I searched for the biaxial strain in the (001) plane at which the effective hole mass of K2WO4 (C2/m) is 2.79 mₑ, give or take 0.02 mₑ, using PBEsol in SIESTA. Only -0.8, 0, +0.8 and +1.6 % are available as settings for these runs.

I started at 0 %, which gave 2.92 mₑ. Too high, but with only one run I couldn't tell which way to move. A second run at +0.8 % gave 3.01 mₑ. The last two runs, joined by a straight line, point to roughly −1.16 %. I used −0.8 %, the closest available, and it gave 2.80 mₑ. That was close enough, so the search ended after three runs.